Matching a target band gap within crystals that contain oxygen

Among 11 crystals that contain oxygen, we look for one with a band gap of 4.64 eV within 0.10 eV, calculating candidates one at a time with r2SCAN in the unnamed code.

Earlier calculations give the following values of formation energy for the candidates.

```
candidate,structure,formation energy (eV/atom)
Sr2TiSnO6,Pmm2,-2.9469
Ba3GaO,Pm-3m,-1.2925
Ba2TiPbO6,P4mm,-2.6568
ZrTi2Pb3O9,Cmmm,-2.5648
TiMoPb2O6,I4/m,-2.1035
ScAl2BiO6,I-42m,-2.7941
Li2NbVO6,R-3,-2.5665
NbInO4,P-4m2,-2.3812
IrRuO4,I4_1md,-1.0787
Sr2LiReO6,Fm-3m,-2.5737
ZrHfO4,I-4m2,-3.7335
```

The choice uses the trend found earlier for crystals that contain oxygen: a higher formation energy mostly comes with a smaller band gap.

The first candidate, IrRuO4, gives 0.00 eV. Since the result is too low, we turn to a lower formation energy and take Sr2TiSnO6 (−2.9469 eV/atom). It gives 2.69 eV. This is too low, so a crystal with a lower formation energy follows: ZrHfO4 (−3.7335 eV/atom), which gives 4.64 eV. This result is within tolerance of the target, so this is the crystal sought.